Which of these 13 crystals that contain gallium has a shear modulus of 114.13 GPa, within 3.00 GPa? We find out by calculating one candidate after another with PET-MAD-S 1.6+D3(BJ) in UPET.

Earlier calculations give the mean nearest-neighbour distance for each candidate, as follows.

| candidate | structure | mean nearest-neighbour distance (Å) |
|---|---|---|
| Ga3SbAsP | P3m1 | 2.428 |
| Ga4In4Se7S | Pm | 2.504 |
| Ga3In2As4P | R3m | 2.450 |
| Sc3Ga3WO12 | R3 | 1.922 |
| Al2Ga2InAs5 | Cm | 2.457 |
| Al2GaIn3N6 | Cm | 1.971 |
| AlGa4Sb3AsP | Cm | 2.493 |
| Ga2In2Sb2AsP | P1 | 2.500 |
| GaBPN | P3m1 | 1.775 |
| Ga2In2SbAs2P | C2 | 2.470 |
| Ga12Te9SeS2 | P31m | 2.513 |
| Ga4Se3S | P3m1 | 2.424 |
| Ga2In2SbAsP2 | Pm | 2.451 |

Earlier results for crystals that contain gallium show that those with a larger mean nearest-neighbour distance mostly have a lower shear modulus. That guides the choice here. The first run, for Ga3In2As4P, gives 34.52 GPa. Below target. Next is GaBPN, with a smaller mean nearest-neighbour distance of 1.775 Å. Result: 113.17 GPa. That settles it. This crystal is the one looked for.